Target: a minimum direct gap of 0.8 eV, within 0.1 eV. Candidates: 13 crystals of space group P-4m2. Each is calculated in turn with SCAN in VASP 6.6.1.

Known mean atomic masses of the candidates:

```
candidate  mean atomic mass (u)
Be2TeSe                   56.15
Al2SbAs                   62.66
MgZnO2                    30.42
ScAlN2                    24.99
GaAlAs2                   61.64
Al3GaSb4                  79.71
AlIn5P6                   65.58
NaZnCuTe2                 81.42
Ga3InN4                   47.50
GaAlP2                    39.66
GaAlN2                    31.18
Cd2TeSe                  107.85
GaAlSb2                   85.06
```

Among crystals of space group P-4m2, a higher mean atomic mass mostly goes with a smaller minimum direct gap. Earlier results show this. The search uses it as a guide.

1. Run 1: GaAlSb2. Result: 0.6 eV.
2. The result falls short. The search moves to a lower mean atomic mass. The candidate is NaZnCuTe2, at 81.42 u. The result is 0.7 eV.

This crystal matches the target of 0.8 eV. The search is complete after two runs.